### Required share of Ga replaced by B for a target lattice parameter c in GaAlN2 (P3m1)

Task: find the share of Ga replaced by B at which the lattice parameter c of GaAlN2 (P3m1) reaches 4.77 Å, within 0.02 Å. Calculations use PBEsol in VASP. Results can be obtained only for 0, 33.3, 66.7 and 100 %.

Start at 0 %. Result: 5.10 Å. Run one was made at an extreme setting and came out too high. That leaves settings on one side only. 66.7 % is next, with a result of 4.77 Å. The target was 4.77 Å. This result is within the tolerance, so the search stops.